Finding a crystal with a target band gap among crystals of space group Amm2 that contain oxygen

Among 9 crystals of space group Amm2 that contain oxygen, we want one with a band gap of 1.0 eV, give or take 0.1 eV. The calculations use PBE in ABINIT 10.8.3 and treat one candidate per run. All structures were first relaxed with PBEsol and then used as they were.

The following table gives the known mean atomic mass of each candidate.

```
candidate  mean atomic mass (u)
Li2TaNbO6                  38.4
IrMoO5                     52.6
ZnBe3O4                    19.6
Hf2NbSnO8                  58.0
RbNbO3                     45.3
BaTiO3                     46.6
CaZn2CdO4                  43.4
NbPb2SbO6                  72.5
SrTiO3                     36.7
```

Earlier results for crystals of space group Amm2 that contain oxygen show that those with a higher mean atomic mass mostly have a smaller band gap. This guides which candidate to try next.

The search begins with Li2TaNbO6, whose band gap is 3.4 eV.

The target lies below this result, so the search continues with Hf2NbSnO8, which has a higher mean atomic mass of 58.0 u. It yields 0.0 eV.

From a straight line through the last two points, the target should lie near a mean atomic mass of 52.2 u. Among the remaining candidates, IrMoO5 (52.6 u) is closest, and it yields 0.0 eV.

That is too low, so the next candidate has a lower mean atomic mass: CaZn2CdO4, with 43.4 u. It gives 0.9 eV.

That settles it after four runs: this crystal is the one we were looking for.